Task: among 10 crystals with the wurtzite structure, find one with a band gap of 1.246 eV to within 0.070 eV. Candidates are calculated one after another with PBE+D3(BJ) in CP2K 2026.2. From earlier calculations we already know the volume per atom for every candidate. Here they are:

```
candidate  volume per atom (Å³)
GaN                      11.670
BP                       11.416
HgSe                     29.859
InP                      25.789
ZnSe                     22.871
ZnTe                     28.535
BN                        5.894
GaP                      20.295
InSb                     35.389
AlSb                     29.160
```

Among crystals with the wurtzite structure, a larger volume per atom mostly goes with a smaller band gap in earlier results. We use that to guide the choice.

1. HgSe goes first and gives 0.000 eV.
2. Too low, so we chose GaP, with a smaller volume per atom of 20.295 Å³. It gives 1.371 eV.
3. The linear estimate points to a volume per atom of about 21.167 Å³. Closest among the rest is ZnSe, with 22.871 Å³. Result: 1.279 eV.

This one fits 1.246 eV within the tolerance, so the search ends here after three runs.